We want the strain along [100] under uniaxial stress at which HfGeSn2O8 (Cmm2) has a transverse strain of 0.477 %. A deviation of up to 0.070 % is acceptable. The calculations use LDA in VASP 6.6.1. Runs are available only at -3, -1.5, +1.5 and +3 %.

The search starts at +1.5 %, which gives -0.266 %. At this point the value is too low. A known fact helps here: a crystal that is stretched in one direction usually shrinks across it. It points the search toward -1.5 %. The value for -1.5 % is 0.302 %. Draw a straight line through the last two results. It meets the target near -2.4 %. We run the nearest setting, -3 %, and get 0.639 %. Consider the neighbours -3 % and -1.5 %. One result lies below 0.477 %, the other above. Both lie outside the tolerance. The closer of the two is -3 %, at 0.639 %. Drawing a straight line between them gives about -2.3 % for the target.